We determine the share of S replaced by Te at which W2MoSe2S4 (single layer) attains a band gap of 1.489 eV to within 0.020 eV, using revTPSS in VASP 6.6.1. Calculations are available only at 0, 25, 50, 75 and 100 %.

At 75 %, the initial calculation yields 1.431 eV. The value is too low. To learn which way to move, a second run at 100 % is made, giving 1.318 eV. That step was in the wrong direction. A run on the opposite side, at 50 %, yields 1.539 eV. The target of 1.489 eV is bracketed by the neighbouring settings 50 % and 75 %, and no setting lies in between. Of the two, 50 % comes closer with 1.539 eV, still outside the tolerance. Linear interpolation suggests about 62 %.